# Finding the pressure at which Co3NiSi8 (Cmmm) reaches a target lattice parameter c

The question addressed here is which pressure brings the lattice parameter c of Co3NiSi8 (Cmmm) to 3.73 Å, to within 0.01 Å, and it is answered by a series of PBEsol calculations with VASP 6.6.1. Only the settings 0, 5, 10 and 15 GPa are admissible in the runs, which means that the search proceeds over these values alone.

At 0 GPa, the starting point of the search, the result is 3.76 Å. As the current result is too high and pressure usually shortens the lattice parameters, the search continues on the side this indicates, with 10 GPa. That run gives 3.70 Å.

Drawing a straight line through the two most recent results, we estimate that the target is reached near 5.0 GPa. We therefore run at 5 GPa, the closest available setting, and obtain 3.73 Å. The target of 3.73 Å is thus met within the tolerance, which concludes the search.